**Searching films with (100) faces that contain tungsten for a target surface energy**

In this exercise, the surface energy of 10 films with (100) faces that contain tungsten is calculated one candidate at a time, using PET-MAD-S 1.6 in UPET, until one comes within 0.100 J/m² of 3.106 J/m². Earlier calculations have already provided the mean nearest-neighbour distance for all the candidates, which are listed here.

```
candidate       crystal structure    film  mean nearest-neighbour distance (Å)
Ta2NbW5(100)               I4/mmm   9.0 Å                                2.703
WMoC(100)                  Pca2_1  12.1 Å                                2.077
WGe2(100)                  I4/mmm   8.4 Å                                2.641
W2MoSi6(100)                 C2/m  15.7 Å                                2.557
WO3(100)                   P4/ncc  10.5 Å                                1.774
NbWSi2Ge2(100)               C2/m  12.2 Å                                2.585
TaWMo(100)                   Fmm2   7.9 Å                                2.643
TiWO5(100)                 Pmn2_1   5.7 Å                                1.773
Ti2WSi6(100)                 C2/m   8.1 Å                                2.478
NbW(100)                     Cmmm   4.8 Å                                2.683
```

Earlier results for films with (100) faces that contain tungsten show that those with a larger mean nearest-neighbour distance mostly have a higher surface energy, and we use this to guide the choice. The first candidate is NbWSi2Ge2(100), whose surface energy comes out at 1.581 J/m². Since the value is too low, we try Ta2NbW5(100), whose mean nearest-neighbour distance is larger at 2.703 Å. The result is 3.129 J/m². That matches the target of 3.106 J/m² within the tolerance, and the search is complete after two runs.